For CsPbBrCl2 (P4/mmm), the strain along [100] under uniaxial stress is sought at which the minimum direct gap comes to 1.270 eV within 0.010 eV. The runs use LDA in FLEUR. Before these calculations, the structures had been relaxed with PBEsol. Calculations are available only at the following settings: -3, -2, -1 and 0 %.

The search begins at -1 %, with a result of 1.410 eV. A second run is needed to find the direction, since the value is too high. At -3 % it gives 1.276 eV. This is within the tolerance, which ends the search after two runs.